## Crystals that contain tin with a chosen density

This entry searches 11 crystals that contain tin for one with a density of 6.2 g/cm³, within 0.2 g/cm³. Each candidate is calculated in turn with PBE in GPAW 26.7.0.

For every candidate, the mean atomic mass is known in advance. Here it is:

```
candidate             mean atomic mass (u)
LaYCo6Sn4 (P6/mmm)                   88.02
Zr3Ta3Sn4 (Amm2)                    129.14
ZnCdSn4O6 (Cm)                       62.39
Sr4Sn3 (I-43d)                      100.94
Cu2AgAuPd2Sn2 (Pm)                  110.27
GeSn3C2 (I-4m2)                      75.46
NiCu2Sn (Cmcm)                       76.12
Sr2Sn2As3Cl3 (Cm)                    74.38
Ti3SnC2 (P6_3/mmc)                   47.72
Hg2Sn (antifluorite)                173.30
TiGeSnC (P3m1)                       62.80
```

In earlier results for crystals that contain tin, the ones with a higher mean atomic mass mostly had a higher density as well. This serves as a guide for the search.

First up is Zr3Ta3Sn4, with a result of 10.1 g/cm³. Too high. Moving to a lower mean atomic mass, the next choice is Sr2Sn2As3Cl3 (74.38 u), which yields 4.2 g/cm³. From a straight line through the last two points, the target corresponds to a mean atomic mass of roughly 92.94 u. Among the remaining crystals, LaYCo6Sn4 with 88.02 u comes closest. It gives 8.2 g/cm³. A straight line through the last two results puts the target at a mean atomic mass of about 81.20 u. Of the candidates left, NiCu2Sn comes nearest, at 76.12 u, and gives 9.0 g/cm³. NiCu2Sn breaks the rule of thumb, moving away from the target. So the mean atomic mass is only a rough guide, and the search goes on from here. Since the result is above the target, a crystal with a lower mean atomic mass comes next. GeSn3C2, at 75.46 u, gives 6.2 g/cm³. That is close enough to 6.2 g/cm³, which makes this the crystal the search was after.